The task here is to find the share of In replaced by Ga at which AlIn3O6 (R3) has a band gap of 2.3 eV, allowing 0.1 eV either way. The calculations use PBE in VASP. For this question, I am limited to 0, 33.3, 66.7 and 100 %.

I start with a run at 0 % and obtain 1.6 eV.

My first run used a setting at the end of the range, and its value came out too low. Only settings on one side remain, so I try 33.3 % next, which gives 1.9 eV.

If I draw a straight line through the last two results, it meets the target near 78 %. I run the closest available setting, 66.7 %, and obtain 2.4 eV.

The result is close enough to the target, so I end the search after three runs.